The question was which of 10 films with (110) faces came to an ionisation energy of 4.9 eV, within 0.1 eV. Candidates were calculated one after the other with PBE in VASP 6.6.1. Geometry: relaxed with r2SCAN prior to the calculations recorded here.

The table below records the band gap of the candidates, taken from earlier calculations.

| candidate | crystal structure | film | band gap (eV) |
|---|---|---|---|
| SiO2(110) | C222_1 | 4.3 Å | 5.630 |
| SnPbO3(110) | Cmcm | 12.4 Å | 1.773 |
| Ba2CaMoO6(110) | Fm-3m | 11.8 Å | 2.086 |
| InN(110) | zinc blende | 14.1 Å | 0.300 |
| LiCl(110) | rock salt | 3.6 Å | 5.247 |
| GeO2(110) | rutile | 15.6 Å | 1.656 |
| K2O(110) | antifluorite | 11.2 Å | 1.073 |
| InAs(110) | zinc blende | 8.6 Å | 0.847 |
| Cs2NaInCl6(110) | Fm-3m | 14.8 Å | 2.901 |
| GaCuS2(110) | I-42d | 11.3 Å | 1.389 |

Among films with (110) faces, a larger band gap had mostly gone with a higher ionisation energy in earlier results. The search was steered by this. A first calculation on K2O(110) gave an ionisation energy of 2.5 eV. Result too low. Moved to a larger band gap with Ba2CaMoO6(110) (2.086 eV): 4.9 eV. The value fell within the tolerance, so the search ended with this crystal.